## Screening crystals that contain mercury by effective hole mass

Among 11 crystals that contain mercury, we look for one with an effective hole mass of 5.00 mₑ within 0.05 mₑ, calculating the effective hole mass with LDA in SIESTA 5.4.2 for one candidate at a time. We use crystal structures that were relaxed beforehand with PBE.

The following table shows the band gap of each candidate, taken from earlier calculations.

| candidate | structure | band gap (eV) |
|---|---|---|
| Ba2ZnHgO4 | P2 | 1.573 |
| Zn3HgS4 | P3m1 | 0.715 |
| MgZnCdHgSe4 | Aem2 | 0.577 |
| MgZn3Cd2Hg2Se8 | Cm | 0.358 |
| HgSnPb4S6 | P-3m1 | 0.373 |
| MgCd3HgTe5 | Imm2 | 0.422 |
| In2HgS4 | P-42m | 0.964 |
| HgSnPb4Se6 | P-3m1 | 0.323 |
| Sc2HgS4 | P-42m | 1.385 |
| Mg2Cd3HgTe6 | Cm | 0.696 |
| Mg3ZnCd2Hg2Se8 | Cm | 0.719 |

For crystals that contain mercury, earlier results link a larger band gap to a mostly larger effective hole mass, and the search relies on this link.

The first candidate is HgSnPb4S6, and its effective hole mass comes out as 0.27 mₑ. The value falls short of the target, so we move to Ba2ZnHgO4, whose band gap of 1.573 eV is larger. It gives 5.02 mₑ. The result matches the target within the tolerance, which identifies this crystal as the one sought.